**Finding the biaxial strain in the (100) plane that gives HfNi2Si2 (I4/mmm) a desired volume per atom**

Calculations with PET-MAD-S 1.6 in UPET 0.3.1 are used to determine the biaxial strain in the (100) plane at which HfNi2Si2 (I4/mmm) reaches a volume per atom of 13.42 Å³, allowing a deviation of 0.02 Å³. Calculations are available only at 0, +1, +2 and +3 %, so the answer can be given only in terms of these settings.

The first run, at 0 %, gives 13.28 Å³. The present value is too low. Given that stretching a crystal usually gives it more volume, the appropriate step is towards +1 %, and the run at that setting returned 13.41 Å³. Since this agrees with the target of 13.42 Å³ within the tolerance, no further runs are needed.